Which biaxial strain in the (010) plane gives In3Au4Sn (Pmm2) an in-plane stress of 0.474 GPa, to within 0.100 GPa? Runs with PET-OMat-S in UPET settle the question. For this task, you pick your runs from -3, -1.5, +1.5 and +3 % and from nothing else.

You start at -1.5 % and obtain -0.882 GPa.
The current value is too low. From physics we know that more stretching needs more tensile stress, so +3 % is the sensible next choice. It yields 0.906 GPa.
From a linear estimate, the target lies at about +1.9 %. You run the nearest setting, +1.5 %, which gives 0.522 GPa.
With this result the search is complete.